The question is which of 9 crystals of space group I-4m2 that contain phosphorus has a density of 2.841 g/cm³, to within 0.080 g/cm³. To answer it, we calculate the density candidate by candidate, using PBE+D4 in CP2K 2026.2.

Here is the mean atomic mass of each candidate, which is already known:

| candidate | mean atomic mass (u) |
|---|---|
| GaIn2As2P | 80 |
| In3SbP2 | 88 |
| AlGa2As2P | 58 |
| Al3Ga2P5 | 38 |
| In3AsP2 | 80 |
| Al3AsP2 | 36 |
| Ga3AsP2 | 58 |
| In5AsP4 | 77 |
| AlGa2Sb2P | 73 |

We can use a trend seen in earlier results for crystals of space group I-4m2 that contain phosphorus. Those with a higher mean atomic mass mostly have a higher density, which tells us where to look. We begin with In3SbP2, and the result is 5.090 g/cm³. We are above the target, which points to a lower mean atomic mass. The next candidate is Al3Ga2P5, with a mean atomic mass of 38 u, and it gives 3.088 g/cm³. Too high. So we look for a lower mean atomic mass and choose Al3AsP2, at 36 u. Its result is 2.856 g/cm³. We have found our crystal, so the search is finished.